# Tuning the density of WMo3C4 (P6_3/mmc) through the biaxial strain in the (0001) plane

To find the biaxial strain in the (0001) plane at which WMo3C4 (P6_3/mmc) attains a density of 9.928 g/cm³, within 0.040 g/cm³, we performed a series of r2SCAN calculations with VASP. Since runs are possible only at -2.4, -1.2, 0, +1.2 and +2.4 %, the answer is restricted to these values.

The search started from 0 %, which gives a value of 10.271 g/cm³. It is known that stretching a crystal usually lowers its density. As the current result was too high, this pointed to +2.4 % as the next setting, and the run there gave 9.919 g/cm³.

This value lies within the tolerance, so the search was complete after two runs. An interpolation between the calculated points places the exact value of 9.928 g/cm³ at approximately +2.34 %.